Target: a formation energy of -1.69 eV/atom, with a tolerance of 0.09 eV/atom, from a pool of 13 crystals that contain copper. We calculate candidates one by one with LDA in CP2K 2026.2.

Earlier calculations give the mean nearest-neighbour distance of each candidate. The table below lists them.

| candidate | structure | mean nearest-neighbour distance (Å) |
|---|---|---|
| Mg2ZnCuO4 | Pmmm | 2.0818 |
| CuSb4 | Ccce | 2.6572 |
| Sc2InCu3O6 | C2/m | 1.8870 |
| GaCuO2 | Pna2_1 | 1.8805 |
| Al2Cu | P4/mmm | 2.4667 |
| MgCuO2 | P-6m2 | 1.9957 |
| GaCuS2 | P6_3/mmc | 2.1881 |
| CrCuIN | R3m | 2.0940 |
| CuCl2 | fluorite | 2.5903 |
| In2CuAsSe2 | I-4m2 | 2.4942 |
| NiCu | WC type | 2.4429 |
| ScAlCu2O4 | C2/m | 1.8619 |
| Al2CuSnS5 | P3m1 | 2.4110 |

For crystals that contain copper, earlier results point to a pattern: when the mean nearest-neighbour distance is larger, the formation energy is mostly higher as well. We choose candidates with that in mind.

1. We start with Sc2InCu3O6: -2.16 eV/atom.
2. Since that is too low, we choose MgCuO2, with a larger mean nearest-neighbour distance of 1.9957 Å, and obtain -1.72 eV/atom.

This is the crystal we were after, found after two runs.